## Search over pressure for a target density in Si2GeSnO8 (P3)

Goal: a density of 3.216 g/cm³ (within 0.020 g/cm³) for Si2GeSnO8 (P3), reached by changing the pressure. Calculations were done with MACE-MPA-0+D3(BJ) in MACE. The possible settings were 0, 2, 4, 6 and 8 GPa, and runs were restricted to these.

The search began at 2 GPa. The result was 3.003 g/cm³. Because pressure raises the density and the last result was too low, the next setting followed directly: 4 GPa. Its run gave 3.116 g/cm³.

A linear estimate from the last two runs gave about 5.8 GPa. At 6 GPa, the nearest available setting, the result was 3.211 g/cm³. This was within the tolerance, so the search ended after three runs.